This section describes a search for the strain along [100] under uniaxial stress at which the calculated mean nearest-neighbour distance of WSnO5 (Pmn2_1) equals 1.9015 Å within 0.0002 Å. All runs used PBE as implemented in VASP. Runs are available at -3, -1.5, 0, +1.5 and +3 % and at no other settings.

At +1.5 %, the calculated value is 1.9008 Å. Because stretching a crystal usually moves its atoms apart, a result that is too low points towards +3 %. The calculation at that setting gives 1.9020 Å. Settings +1.5 % and +3 % are adjacent among those available, and the target of 1.9015 Å lies between their results, yet neither result falls within the tolerance. The closer of the two is +3 %, with 1.9020 Å. A linear interpolation between the two results reaches the target at about +2.4 %.